The biaxial strain in the (0001) plane required for a prescribed in-plane stress in In2CuGeO6 (P-6m2)

I ask at which biaxial strain in the (0001) plane the in-plane stress of In2CuGeO6 (P-6m2) reaches -1.30 GPa, within 0.30 GPa, and answer this with CHGNet 0.3.0 calculations in the chgnet package. The settings available to me were -2.4, -1.2, +1.2 and +2.4 %, and I have no results in between.

A first calculation at +1.2 % results in 2.10 GPa.

At this point my result was too high. It is known that more stretching needs more tensile stress, so the next setting I chose was -2.4 %, and it yielded -2.47 GPa.

A straight line through the last two runs reaches the target at about -1.5 %. The nearest available setting is -1.2 %, which gives -1.20 GPa.

The run at -1.2 % gives -1.20 GPa and thus meets the target. In total, I needed three runs.